For MoSn2 (P6_222), the biaxial strain in the (0001) plane is varied until the maximum zone-centre phonon frequency without LO shift comes within 0.50 cm⁻¹ of 219.44 cm⁻¹, with each setting calculated in the unnamed code at the PBEsol level. Runs are possible at the following settings only: -1.6, -0.8, 0, +0.8 and +1.6 %.

At 0 %, a value of 213.80 cm⁻¹ is obtained in the first run. With the value too low and the direction unknown, the next run is placed at +1.6 %, where 209.27 cm⁻¹ is found.

From a linear estimate based on the last two results, the target is expected near -1.99 %. The closest setting that can be used is -1.6 %, where 219.35 cm⁻¹ is obtained. The target is thereby met within the tolerance, so no further runs are made.